**Search among crystals of three elements for a given band gap**

This entry seeks a crystal with a band gap of 4.20 eV, within 0.08 eV, among 9 crystals of three elements. Each candidate is calculated in turn with LDA, using GPAW with local orbitals. Structural relaxation had been carried out earlier with HSE06.

The mean atomic mass of each candidate is already known and is listed below.

```
candidate	structure	mean atomic mass (u)
GaBiO3	Cm	65.34
CsIBr2	R-3m	104.90
InBiO3	Cm	74.36
InCuTe2	I-42d	108.39
ZnSiSb2	I-42d	84.25
AlBiO3	Cm	56.79
ZnSiAs2	I-42d	60.83
MgSiP2	I-42d	28.58
SiC2N4	Pn-3m	15.45
```

Within crystals of three elements, earlier work shows that a smaller band gap is mostly found together with a higher mean atomic mass, and candidates are chosen accordingly.

The search begins with CsIBr2, which gives 1.72 eV. With the result below the target, AlBiO3 follows, having a mean atomic mass of 56.79 u, which is lower. Its result is 2.08 eV. The result falls short of the target. The next candidate is therefore SiC2N4, whose mean atomic mass is lower at 15.45 u, and it yields 4.23 eV. That result is within the tolerance, and this crystal is therefore the one sought.